# Crystals of space group P3m1: selection by maximum zone-centre phonon frequency without LO shift

Using PBEsol in the unnamed code, the maximum zone-centre phonon frequency without LO shift is calculated for candidates from a set of 14 crystals of space group P3m1, one after another, until one reaches 575.82 cm⁻¹ within 20.00 cm⁻¹. From earlier calculations, the mean nearest-neighbour distance is known for every candidate. The values are shown below.

\begin{tabular}{lr}
\hline
candidate & mean nearest-neighbour distance (Å) \\
\hline
TaNb2MoC2 & 2.152 \\
BaAlSiH & 2.140 \\
Cd3TeS2 & 2.564 \\
HfTiWC3 & 2.188 \\
Al4GaIn7N12 & 1.997 \\
GaB2Sb3 & 2.323 \\
Ge11Sn & 2.477 \\
InAgAuSn & 2.803 \\
Ti3Al2WC2 & 2.269 \\
Ga3InAs2P2 & 2.416 \\
AlGaInN3 & 1.950 \\
SiGe3 & 2.417 \\
WMoGe & 2.678 \\
In2SbP & 2.621 \\
\hline
\end{tabular}

In earlier results for crystals of space group P3m1, those with a larger mean nearest-neighbour distance mostly had a lower maximum zone-centre phonon frequency without LO shift. The search relies on this trend when choosing candidates.

The first candidate is Al4GaIn7N12, whose maximum zone-centre phonon frequency without LO shift comes out as 731.37 cm⁻¹.

The value exceeds the target. The next choice is BaAlSiH, which has a larger mean nearest-neighbour distance of 2.140 Å, and the calculation gives 1233.56 cm⁻¹.

Contrary to the rule of thumb, BaAlSiH gives a value further from the target. This shows that the mean nearest-neighbour distance does not decide the outcome alone, and the search goes on. Since the result is above the target, a crystal with a larger mean nearest-neighbour distance is chosen next. This is InAgAuSn, whose mean nearest-neighbour distance is 2.803 Å, and its result is 170.78 cm⁻¹.

The last two results, joined by a straight line, indicate a mean nearest-neighbour distance of about 2.550 Å. The next candidate is therefore Cd3TeS2, whose mean nearest-neighbour distance of 2.564 Å is closest, and the calculation gives 286.35 cm⁻¹.

Because the last result is too low, the search moves to a crystal with a smaller mean nearest-neighbour distance, namely GaB2Sb3 (2.323 Å). The result is 571.77 cm⁻¹.

This crystal meets the target of 575.82 cm⁻¹ within the tolerance, and the search ends after five runs.